Searching crystals that contain tin for a given Young's modulus

Among 15 crystals that contain tin, the goal is a Young's modulus of 91 GPa, within 9 GPa. Candidates are calculated individually with PBE using VASP.

Earlier calculations give the mean nearest-neighbour distance for every candidate, listed below.

```
candidate,structure,mean nearest-neighbour distance (Å)
WSnO4,P4/mmm,2.158
Rb2Sn2O5,P4/mmm,2.247
MgSnN2,I-42d,2.100
SnC,rock salt,2.400
Mg4SnPbO8,F-43m,2.057
BaSn2PbO6,P4/mmm,2.244
ZnCdGeSnO6,R3,1.985
SiGeSn2O8,Pmmm,1.902
Si3Ge2Sn,P3m1,2.451
SiGe2SnO8,Cmm2,1.868
BaSrTiSnO6,Pmm2,2.131
SnSiO4,Cmmm,1.854
Mg3SnSe4,Pm-3m,2.841
Si7Sn,P-4m2,2.408
SnPbSe2,R-3m,3.054
```

Among crystals that contain tin, the earlier results show a trend: a larger mean nearest-neighbour distance mostly comes with a lower Young's modulus. This tells us where to look.

First up is WSnO4, and its Young's modulus is 270 GPa. That is too high, so the next candidate should have a larger mean nearest-neighbour distance: Mg3SnSe4, with 2.841 Å. It gives 85 GPa. So this is the one, and the search ends after two runs.